## The volume per atom of crystals of space group Cmmm and the closest match to a target

Of 10 crystals of space group Cmmm, one is sought whose volume per atom comes to 16.7 Å³, within 0.3 Å³. Each candidate is calculated in turn with LDA in SIESTA 5.4.2. The mean atomic mass of each candidate is already known:

| candidate | mean atomic mass (u) |
|---|---|
| SiSn3O8 | 42.68 |
| TiAl2 | 33.94 |
| TiSnSe4 | 80.41 |
| NbMoSi4 | 50.20 |
| CdAg7 | 108.44 |
| NbVO4 | 34.64 |
| ZrSi | 59.65 |
| WMo | 139.90 |
| BaCu3O4 | 49.00 |
| AuPt3 | 195.55 |

The search is guided by a trend seen in earlier results for crystals of space group Cmmm: where the mean atomic mass is higher, the volume per atom is mostly larger as well.

Starting with NbVO4, the result is 10.5 Å³. The result is too low. A crystal with a higher mean atomic mass follows, CdAg7 at 108.44 u, and gives 16.5 Å³. This is the crystal that was looked for, and the search stops here.